At which biaxial strain in the (11-20) plane does the density of ZrBr3 (P6_3/mcm) reach 4.36 g/cm³, within 0.01 g/cm³? Calculations with optB88-vdW in SIESTA answer this. We can run the calculation at 0, +0.8, +1.6 and +2.4 % only.

First run: +0.8 %. Result: 4.41 g/cm³. The value so far is too high. We know that stretching a crystal usually lowers its density. So the next setting is +1.6 %. It gives 4.36 g/cm³. The result is close enough to 4.36 g/cm³. The search ends after two runs.